We seek the biaxial strain in the plane normal to [111] at which BN (zinc blende) attains a pressure of −5.31 GPa, within 1.00 GPa, using PBE calculations in the unnamed code. Calculations are, however, available only at -2.5, -1.67, -1.25, -0.83, -0.42, +0.42, +0.83, +1.67 and +2.08 %, so the answer must be drawn from these settings alone.

Starting at −1.67 %, one obtains 12.34 GPa. −0.42 % is the setting taken next. The reasoning is straightforward: the value is at present too high, and stretching a crystal lowers the pressure in it. At −0.42 % the calculation gives 2.93 GPa. On a linear estimate, the target should be met at approximately +0.67 %. The closest setting on offer is +0.83 %, and there the result is −5.45 GPa. The result lies within the tolerance, so no further runs are needed.